The aim is to find the pressure at which Sn3Se4S2 (R3) has a minimum direct gap of 0.694 eV, within 0.004 eV. The minimum direct gap is calculated with LDA (VWN) in FLEUR. The geometries had been relaxed with PBE+D3(BJ) before the present calculations. The available settings are restricted to 0, 0.5, 1, 1.5 and 2 GPa.

The first run, at 0 GPa, gives 0.743 eV. The first run used the outermost setting and gave a value that is too high. Only settings on one side remain, so the next run uses 0.5 GPa. It gives 0.717 eV. A straight line through the last two runs reaches the target at about 0.94 GPa. The nearest available setting is 1 GPa, which gives 0.694 eV. The result matches 0.694 eV within the tolerance. The search ends here.